Goal: find which of 10 crystals that contain palladium has a maximum zone-centre phonon frequency without LO shift of 291.26 cm⁻¹, within 7.00 cm⁻¹. Candidates are calculated one at a time with PBE in CP2K.

For each candidate, the volume per atom from earlier calculations is listed below.

| candidate | structure | volume per atom (Å³) |
|---|---|---|
| ZnAl6Pd | Pmmm | 15.814 |
| YPdBi | half-Heusler | 25.720 |
| HfPd2 | I4/mmm | 17.138 |
| AuPdSn2 | P-3m1 | 22.474 |
| PdSi | P4/nmm | 14.600 |
| TaPd3 | I4/mmm | 15.548 |
| PdWGe | P-62m | 15.514 |
| AuPd2 | Immm | 16.238 |
| CuPd3Sn2 | Immm | 17.950 |
| Li2Pd | P6/mmm | 14.220 |

In earlier results for crystals that contain palladium, the maximum zone-centre phonon frequency without LO shift is mostly lower where the volume per atom is larger. This is used to pick candidates.

Run 1, TaPd3: 209.57 cm⁻¹. The result is below the target, so the next candidate has a smaller volume per atom. Li2Pd, at 14.220 Å³, gives 475.35 cm⁻¹. A straight line through the last two results meets the target at a volume per atom of about 15.140 Å³, so we calculate PdWGe, the nearest remaining at 15.514 Å³, and get 290.25 cm⁻¹. This crystal fits the target within tolerance, so the search stops here.